A search of crystals of space group R-3c for a given band gap

We look for a band gap of 3.6 eV, within 0.1 eV, among 9 crystals of space group R-3c. Each candidate gets its own r2SCAN+D3(BJ)-ATM calculation in the unnamed plane-wave code.

Earlier calculations give the formation energy for each candidate. The values are listed below.

| candidate | formation energy (eV/atom) |
|---|---|
| LaGaO3 | -3.010 |
| LuGaO3 | -2.921 |
| TaAgO3 | -2.242 |
| Al2O3 | -3.345 |
| SeO3 | -0.232 |
| YAlO3 | -3.666 |
| Y2O3 | -3.875 |
| TeO3 | -0.983 |
| Ga2O3 | -2.105 |

We rely on a trend seen in crystals of space group R-3c. There, the band gap is mostly smaller when the formation energy is higher. The trend applies only to crystals of space group R-3c. SeO3 is calculated first and gives 1.3 eV. This is too low. The next candidate should have a lower formation energy. Ga2O3, at -2.105 eV/atom, gives 3.6 eV. This crystal meets the target. No further candidates are needed.